**Protocol: selecting one of the crystals of two elements by its band gap**

The question is which of 10 crystals of two elements has a band gap of 2.68 eV, within 0.20 eV. I calculate the band gap for one candidate at a time with PBE0+SOC in the unnamed code.

I use the known mean atomic mass of each candidate, given in this table:

<table>
<tr><th>candidate</th><th>mean atomic mass (u)</th></tr>
<tr><td>Sb2Te3 (tetradymite)</td><td>125</td></tr>
<tr><td>BaS3 (P-42_1m)</td><td>58</td></tr>
<tr><td>YSb (rock salt)</td><td>105</td></tr>
<tr><td>LaS (rock salt)</td><td>85</td></tr>
<tr><td>Ga2O3 (corundum)</td><td>37</td></tr>
<tr><td>TlI (CsCl type)</td><td>166</td></tr>
<tr><td>InN (wurtzite)</td><td>64</td></tr>
<tr><td>GeO2 (rutile)</td><td>35</td></tr>
<tr><td>Li2Se (antifluorite)</td><td>31</td></tr>
<tr><td>BAs (zinc blende)</td><td>43</td></tr>
</table>

Earlier results for crystals of two elements show that those with a higher mean atomic mass mostly have a smaller band gap. I use this to guide the choice of the next candidate.

My first calculation is for Ga2O3. It gives 5.36 eV.

Since the result exceeds the target, I choose YSb, with a higher mean atomic mass of 105 u. It yields 0.00 eV.

Linear estimate from the last two results: the target at a mean atomic mass near 71 u. The closest remaining candidate is InN, with 64 u, and it yields 1.28 eV.

The value is below the target. I move to BAs, whose mean atomic mass is lower (43 u), and obtain 2.75 eV.

That matches the target of 2.68 eV within the tolerance, and I stop after four runs.